Our aim is a maximum atomic spin moment of 3.197 μB for Mn3Ni7PdPt (Pmmm), within 0.004 μB, by choosing the pressure. We find the right setting through PBEsol calculations done with Quantum ESPRESSO. The settings open to us are limited to 0, 1.5, 3 and 6 GPa, so only these can be considered.

A first run at 6 GPa gives a value of 3.136 μB. Since the first run sat at an extreme setting and gave too low a value, only one direction is left to search. The next run used 3 GPa. It gave 3.176 μB. Fitting a straight line to the last two points, we expect the target at roughly 1.4 GPa. The closest available choice, 1.5 GPa, yields 3.196 μB. The result is within the tolerance of the target value, so no further runs are needed. In total the search took three runs.

Let us collect the runs from this section in one table, keeping the order in which they were done.

| pressure (GPa) | max. spin moment of an atom (μB) |
|---|---|
| 6 | 3.136 |
| 3 | 3.176 |
| 1.5 | 3.196 |